## Matching a wanted lattice parameter a among crystals with the wurtzite structure

Using PET-OMAD-S+D3(BJ) in UPET 0.3.1, I searched 13 crystals with the wurtzite structure for a lattice parameter a of 4.09 Å, within 0.04 Å, one calculation at a time.

For every candidate, the mean atomic mass is already known:

| candidate | mean atomic mass (u) |
|---|---|
| InP | 72.90 |
| ZnS | 48.72 |
| AlN | 20.49 |
| CdS | 72.23 |
| LiCl | 21.20 |
| BeS | 20.54 |
| AgBr | 93.89 |
| AlSb | 74.37 |
| InSb | 118.29 |
| AlP | 28.98 |
| AlAs | 50.95 |
| InAs | 94.87 |
| GaAs | 72.32 |

In earlier results for crystals with the wurtzite structure, a higher mean atomic mass is mostly paired with a larger lattice parameter a. I used that pattern to decide which candidate to try. First up is BeS, with a lattice parameter a of 3.38 Å. Since the value is too low, I chose InP, with a mean atomic mass of 72.90 u, which is higher. The result is 4.11 Å. This crystal fits the target of 4.09 Å, and I stopped there after two runs.